Selection of crystals of space group Imma by minimum direct gap

Which of 12 crystals of space group Imma has a minimum direct gap of 2.82 eV, to within 0.20 eV? To answer this, the minimum direct gap is calculated for individual candidates in turn, using r2SCAN in VASP. The table below lists the formation energy of each candidate, as known from earlier calculations.

| candidate | formation energy (eV/atom) |
|---|---|
| ZnAlInO4 | −2.293 |
| TiSnS4 | −0.942 |
| SrSnO3 | −2.545 |
| ZrSnS4 | −1.085 |
| BaPbO3 | −1.956 |
| Sr3SiO | −1.500 |
| LaAlO3 | −3.688 |
| LiTaTeO6 | −2.049 |
| HfSi2N4 | −1.116 |
| HfSnS4 | −1.112 |
| YScO3 | −3.833 |
| BaZrTi2O7 | −3.355 |

Among crystals of space group Imma, a higher formation energy has in earlier results mostly gone with a smaller minimum direct gap. The choice of candidates is guided accordingly. For HfSi2N4, the first candidate, the calculated minimum direct gap is 1.15 eV. Since the result falls short of the target, the next candidate should have a lower formation energy. This is ZnAlInO4 (−2.293 eV/atom), which gives 2.78 eV. After two runs, ZnAlInO4 is found to meet the target, with 2.78 eV.